A search over biaxial strain in the plane normal to [001] for the wanted pressure of InAs (zinc blende)

Here is the question. At which biaxial strain in the plane normal to [001] does the pressure of InAs (zinc blende) reach −0.8 GPa, within 0.1 GPa? We answer it with PBEsol calculations in the unnamed code. Nothing between the listed points is computed. The available settings are -3, -2.5, -2, -1.5, -1, -0.5, +0.5, +1 and +2 %.

Start with −1 %. The value comes out at 0.5 GPa. The value came out too high. What we know is that stretching a crystal lowers the pressure in it. So +2 % is the sensible next step. It gives −0.9 GPa. That is close enough to the target. The search took two runs.